Films with (10-10) faces that contain oxygen with a chosen electron affinity

Which of these 9 films with (10-10) faces that contain oxygen has an electron affinity of 5.3 eV, within 0.1 eV? Each candidate is calculated in turn, with PBEsol in the unnamed plane-wave code. From earlier calculations, the band gap is known for every candidate. It is listed below.

| candidate | crystal structure | film | band gap (eV) |
|---|---|---|---|
| ZrGe2O6(10-10) | P-31m | 12.7 Å | 2.7 |
| ZnO(10-10) | wurtzite | 14.0 Å | 0.8 |
| MgZn2Cd3O6(10-10) | P31m | 10.1 Å | 0.9 |
| Mg2Zn3CdO6(10-10) | P31m | 5.0 Å | 1.9 |
| AlInCu2O4(10-10) | P-3m1 | 13.3 Å | 0.4 |
| LaYO3(10-10) | R32 | 6.9 Å | 2.8 |
| CdO(10-10) | wurtzite | 6.3 Å | 0.6 |
| AlCuO2(10-10) | P6_3/mmc | 12.3 Å | 1.5 |
| Mg3ZnO4(10-10) | – | 12 Å, Zn at the surface | 2.2 |

In films with (10-10) faces that contain oxygen, the electron affinity is mostly smaller where the band gap is larger. Earlier results show this, and we use it to choose.

For LaYO3(10-10), the first candidate, the calculation gives 1.6 eV. Since the result is too low, the next candidate has a smaller band gap. This is CdO(10-10), with 0.6 eV. Its result: 5.3 eV. This is the crystal that was sought.